Calculations with PBEsol in VASP 6.6.1 search 12 crystals of space group R3 that contain sulfur for a formation energy of -0.541 eV/atom, within 0.030 eV/atom. One candidate is calculated at a time. For all candidates, the mean atomic mass is known in advance. The values are as follows.

<table>
<tr><th>candidate</th><th>mean atomic mass (u)</th></tr>
<tr><td>Ag3SBr</td><td>87.1</td></tr>
<tr><td>MgTiSb2S6</td><td>50.8</td></tr>
<tr><td>ScAl2InS6</td><td>40.6</td></tr>
<tr><td>Co4Se7S</td><td>68.4</td></tr>
<tr><td>Pd4Se5S3</td><td>76.4</td></tr>
<tr><td>TiNiBi2S6</td><td>71.7</td></tr>
<tr><td>ScAlGa2S6</td><td>40.4</td></tr>
<tr><td>Sc2AlGaS6</td><td>37.9</td></tr>
<tr><td>KLiTaNbS6</td><td>51.2</td></tr>
<tr><td>MgTiBi2S6</td><td>68.2</td></tr>
<tr><td>Cd6TeSeS4</td><td>84.1</td></tr>
<tr><td>ScAlGaInS6</td><td>44.9</td></tr>
</table>

The search was guided by earlier results for crystals of space group R3 that contain sulfur. In these, the formation energy is mostly higher where the mean atomic mass is higher.

The search starts with ScAl2InS6. The result is -1.145 eV/atom.

The result is below the target. So the next candidate has a higher mean atomic mass: TiNiBi2S6, at 71.7 u. It gives -0.561 eV/atom.

This crystal is therefore the one sought.